**Searching crystals of space group C2/m for a chosen density**

We are looking for a crystal with a density of 3.455 g/cm³, within 0.200 g/cm³, among 9 crystals of space group C2/m. The density of each candidate is calculated with PBE in CP2K 2026.2, one by one. What we already know is the mean atomic mass of each crystal:

```
candidate   mean atomic mass (u)
Al2O3                       20.4
CoNiRu2Si8                  45.4
Ta2V2CN3                    64.7
KSrFe4As4                   65.0
Nb6C5                       56.1
Ta2Nb5N7                    66.0
Sc3InN4                     38.2
Mg4ZrGeO8                   27.8
HfIrRu2O8                   58.4
```

For crystals of space group C2/m, earlier results show that mean atomic mass and density tend to rise together: a higher mean atomic mass mostly means a higher density. We use this to pick the next candidate. The search begins with Sc3InN4, giving 5.322 g/cm³. That is too high, so the next pick has a lower mean atomic mass: Mg4ZrGeO8, at 27.8 u. It gives 3.960 g/cm³. A straight line through the last two results puts the target at a mean atomic mass of about 23.9 u. Of the crystals left, Al2O3 comes closest, at 20.4 u, and it gives 3.515 g/cm³. After three runs, Al2O3 hits the target with 3.515 g/cm³.